## Screening crystals of the CdI2 type for a target elastic constant C13

Which of 14 crystals of the CdI2 type has an elastic constant C13 of 13 GPa, within 1 GPa? The elastic constant C13 is calculated for one candidate at a time, with PBE+D3(BJ) in VASP 6.6.1. Earlier calculations report the formation energy for all candidates. The values are collected in the following table.

```
candidate  formation energy (eV/atom)
PtS2                          -0.4644
SnSe2                         -0.3680
TiTe2                         -0.7008
VS2                           -0.9849
WS2                           -0.6560
ZrTe2                         -0.8867
PdTe2                         -0.3484
TaS2                          -1.1529
CdCl2                         -1.1845
HfTe2                         -0.8163
ZrO2                          -3.2421
MgI2                          -1.3701
PtSe2                         -0.3822
TaSe2                         -0.7899
```

Among crystals of the CdI2 type, a higher formation energy mostly goes with a higher elastic constant C13. This follows from earlier results and guides the search.

VS2 is the first candidate. It gives 18 GPa. The result is above the target. The next choice is TaS2, with a lower formation energy of -1.1529 eV/atom. It gives 13 GPa. This is the crystal we were looking for. No more candidates are needed.